# The strain along [010] under uniaxial stress required for a chosen minimum direct gap in ThO2 (Pnma)

We want the strain along [010] under uniaxial stress at which ThO2 (Pnma) has a minimum direct gap of 3.568 eV, to within 0.020 eV. The runs use PBEsol in VASP. The available settings are -2, -1, 0, +1 and +2 %. There are no runs at any other setting.

First run, at 0 %: 3.388 eV.

Too low, and one run alone gives no direction. At -2 % the result is 3.203 eV.

Draw a straight line through the last two points: it hits the target near +1.9 %. We take +2 %, the closest setting, and get 3.561 eV.

That is close enough to 3.568 eV, within the tolerance, so the search ends after three runs.